The task is to find, among 9 crystals that contain mercury, a crystal whose maximum zone-centre phonon frequency without LO shift is 124.92 cm⁻¹ to within 20.00 cm⁻¹. The maximum zone-centre phonon frequency without LO shift is computed with MACE-MPA-0 in MACE 0.3.16, one crystal after another. The table below lists the mean nearest-neighbour distance for each candidate, taken from earlier calculations.

```
candidate,structure,mean nearest-neighbour distance (Å)
Hg6PbTe7,R3m,2.91
Li4HgRh2Pb,R3m,2.71
Cd4HgTe5,Imm2,2.88
Zn2HgSe2S,Imm2,2.48
Cd3Hg3Te5S,Pmmm,2.96
Be3HgO4,Amm2,1.67
BaMg2Hg3O6,C2/m,2.09
Lu2HgO4,I4/mmm,2.02
MgHg4O5,R3m,2.16
```

Earlier results for crystals that contain mercury show that those with a larger mean nearest-neighbour distance mostly have a lower maximum zone-centre phonon frequency without LO shift. We use this to decide which candidate to try next.

Starting with MgHg4O5, we find a maximum zone-centre phonon frequency without LO shift of 543.14 cm⁻¹.

That is too high, so the next candidate has a larger mean nearest-neighbour distance: Cd4HgTe5, with 2.88 Å. It gives 144.21 cm⁻¹.

We have found the crystal we were looking for, after two runs.